Task: among 14 crystals that contain caesium, find one with a maximum zone-centre phonon frequency without LO shift of 3163.7 cm⁻¹ (tolerance 100.0 cm⁻¹). Method: MACE-MPA-0, in MACE, one candidate per run. The table gives the known mean atomic mass of each candidate.

| candidate | structure | mean atomic mass (u) |
|---|---|---|
| Cs2Sr8Si3S5 | Fmm2 | 67.30 |
| CsNiP3O9 | R3 | 30.61 |
| CsKH4SO5 | Cm | 24.01 |
| Cs4VInP4 | I222 | 82.13 |
| CsAsH2O4 | P2_1/m | 34.23 |
| Cs2AuAsI6 | P4/mmm | 129.91 |
| CsBaI3 | Cmcm | 130.19 |
| Cs2Y2S3O | Pm | 69.48 |
| Cs4VBiCl12 | R-3m | 67.61 |
| CsIrS2 | R-3m | 97.31 |
| Cs2Tl2Br3Cl3 | Fmm2 | 102.06 |
| CsLiI2 | P-3m1 | 98.41 |
| Cs2La2Sb2O | Imm2 | 114.74 |
| Cs2Ba2Br3Cl3 | P-4m2 | 88.65 |

Among crystals that contain caesium, a higher mean atomic mass has mostly gone with a lower maximum zone-centre phonon frequency without LO shift in earlier results. The choice of candidate follows this trend.

For CsAsH2O4, the first candidate, the maximum zone-centre phonon frequency without LO shift is 2864.7 cm⁻¹. Below the target, so the choice moves to a lower mean atomic mass. CsKH4SO5 (24.01 u) gives 3206.4 cm⁻¹. This meets the target of 3163.7 cm⁻¹, so the search ends with this crystal.